The question is at which biaxial strain in the (001) plane the density of states near the Fermi level of PrCdAu2 (Heusler) comes to 3.758 states/eV per atom, within 0.005 states/eV per atom. The runs use PBEsol in FLEUR. Runs are possible only at 0, +0.75, +1.5 and +2.25 %.

At 0 %, the first run gives 3.654 states/eV per atom. The first run used a setting at one end of the range. Its value was too low. Only settings on one side remain. The next run uses +1.5 %. It gives 3.717 states/eV per atom. A linear estimate from the last two runs gives about +2.48 %. The run is made at +2.25 %, the nearest setting. Result: 3.755 states/eV per atom. This matches 3.758 states/eV per atom within the tolerance. The search stops after three runs.